We search 12 crystals of space group P-3m1 that contain silicon for an elastic constant C12 of 33.00 GPa, within 8.00 GPa, calculating one candidate at a time with PET-OMat-S in UPET 0.3.1.

The table lists the mean nearest-neighbour distance of every candidate, taken from earlier calculations.

| candidate | mean nearest-neighbour distance (Å) |
|---|---|
| SrTi2Si2 | 2.714 |
| Ni2RuSi6 | 2.368 |
| SrSi2Sn2 | 2.850 |
| Ti2CdSiO6 | 1.966 |
| Ni7IrSi4 | 2.344 |
| Ni3IrSi2 | 2.376 |
| Nb2SiN3 | 2.074 |
| Ti3MoSi2 | 2.583 |
| Ni7RuSi4 | 2.342 |
| Ni3PdSi2 | 2.382 |
| BaSi2 | 2.741 |
| Y3Si2I | 2.921 |

Within crystals of space group P-3m1 that contain silicon, earlier results link a larger mean nearest-neighbour distance to a lower elastic constant C12 in most cases. This points the search to the next candidate. We begin with Ni3PdSi2. Its elastic constant C12 comes out as 199.79 GPa. To lower the result, we choose Y3Si2I, whose mean nearest-neighbour distance of 2.921 Å is larger. The calculation gives 26.24 GPa. The search stops here, since this crystal meets the requirement. It took two runs.